I looked for the shear strain between [001] and [110] at which NbRu2Mo (I4/mmm) has a Fermi velocity of 4.48 ×10⁵ m/s, allowing 0.01 ×10⁵ m/s either way, using r2SCAN in VASP 6.6.1. Please keep in mind that the runs are restricted to 0, +1.8, +3.6 and +5.4 %.

I began at 0 %, which gave 4.53 ×10⁵ m/s. With the extreme setting of the first run giving too high a result, every remaining candidate lay on a single side of it. Of these, +3.6 % was tried next, and the calculation returned 4.40 ×10⁵ m/s. On a straight line through the two latest runs, the target falls at about +1.4 %. The run at +1.8 %, the closest available, gave 4.49 ×10⁵ m/s. As this is within the tolerance, no further runs were needed. The search took three runs in total.